Picking one crystal from crystals that contain sulfur by its band gap

The question is which of 12 crystals that contain sulfur reaches a band gap of 2.38 eV, within 0.20 eV. Candidates are calculated one after another using evGW@r2SCAN in VASP 6.6.1. Structures were relaxed beforehand with r2SCAN. Candidates with their known mean atomic mass:

| candidate | structure | mean atomic mass (u) |
|---|---|---|
| K3AsS4 | I-42m | 40.1 |
| Ag6AsPS8 | Pm | 63.1 |
| CdS | P6_3mc | 72.2 |
| LaNbS4 | I4_1/a | 60.0 |
| Na3AsS4 | I-42m | 34.0 |
| AlAgS2 | P6_3/mmc | 49.7 |
| SnS | Cmcm | 75.4 |
| AlAuS2 | P6_3/mmc | 72.0 |
| HgPb3S4 | P-43m | 118.8 |
| ZrSnS4 | P-4m2 | 56.4 |
| AlCuS2 | P6_3/mmc | 38.7 |
| Hg3PbS4 | P-43m | 117.2 |

The choice follows earlier results for crystals that contain sulfur: those with a higher mean atomic mass mostly have a smaller band gap. Starting with AlAuS2: 2.80 eV. The value lies above the target. A higher mean atomic mass is called for, and SnS, at 75.4 u, gives 0.81 eV. To raise the result, the next crystal has a lower mean atomic mass: CdS, at 72.2 u. Its calculation gives 2.33 eV. The search ends here, with this crystal as the answer.